## Finding the isotropic strain at which LiCl (rock salt) reaches a set pressure

Problem: at which isotropic strain does the pressure of LiCl (rock salt) reach 1.7 GPa, within 0.2 GPa? Calculations with PBE in the unnamed code answer this. Runs can be done only at -3, -2.5, -1.5, -1, -0.5, +1, +1.5 and +3 %.

A first calculation at +1.5 % yields -1.3 GPa. So far the result is too low, and compressing the lattice raises the pressure. This points to -1 % as the next setting. It gives 1.0 GPa.

The straight line through the last two points meets the target near -1.76 %. Next, then, is -1.5 %, with 1.6 GPa. The search therefore ends here, after three runs, with a result close enough to 1.7 GPa.